### Identification of a crystal with a prescribed maximum zone-centre phonon frequency without LO shift among crystals of three elements

A maximum zone-centre phonon frequency without LO shift of 506.3 cm⁻¹, within 10.0 cm⁻¹, is sought among 10 crystals of three elements. For this purpose, the candidates are calculated individually with the unnamed plane-wave code at the PBEsol+SOC level.

For each candidate, the volume per atom has been obtained in earlier calculations. These values are collected in the table below.

| candidate | structure | volume per atom (Å³) |
|---|---|---|
| LiMgBi | half-Heusler | 22.92 |
| Cd2SeS | P4/mmm | 20.98 |
| CsMgBi | P4/nmm | 37.54 |
| AgGaS2 | I-42d | 20.94 |
| InAuTe2 | I-42d | 32.52 |
| GaAuS2 | I-42d | 20.66 |
| HfSiO4 | I4_1/amd | 10.76 |
| MgCuBi | half-Heusler | 21.30 |
| BaZrO3 | cubic perovskite | 14.61 |
| GaAuTe2 | I-42d | 29.44 |

Earlier results for crystals of three elements show that those with a larger volume per atom mostly have a lower maximum zone-centre phonon frequency without LO shift. This was used to guide the choice of candidates. A first calculation is performed for HfSiO4 and yields a maximum zone-centre phonon frequency without LO shift of 1006.7 cm⁻¹. As the value exceeds the target, a candidate with a larger volume per atom is chosen, namely GaAuTe2 (29.44 Å³), which yields 197.8 cm⁻¹. A straight line through the last two results places the target at a volume per atom of about 22.32 Å³. Of the remaining candidates, LiMgBi (22.92 Å³) comes closest and gives 360.1 cm⁻¹. Based on a straight line through the last two values, the target lies at a volume per atom of approximately 17.05 Å³. The closest candidate not yet calculated is BaZrO3, at 14.61 Å³, and its result is 501.9 cm⁻¹. As this value lies within the tolerance of the target, the search among the crystals was concluded with this candidate.